## Cd7SeS6 (R3m): setting the volume per atom by biaxial strain in the (0001) plane

The question is which biaxial strain in the (0001) plane brings the volume per atom of Cd7SeS6 (R3m) to 26.29 Å³, within 0.02 Å³. Calculations with PBE in VASP answer it. Runs are possible only at -1.5, -1, -0.5 and 0 %.

Starting at 0 % yields 26.60 Å³.

So far the result is too high. Since stretching a crystal usually gives it more volume, the next setting is −1 %. It gave 26.29 Å³. The value falls inside the tolerance. The search took two runs in all.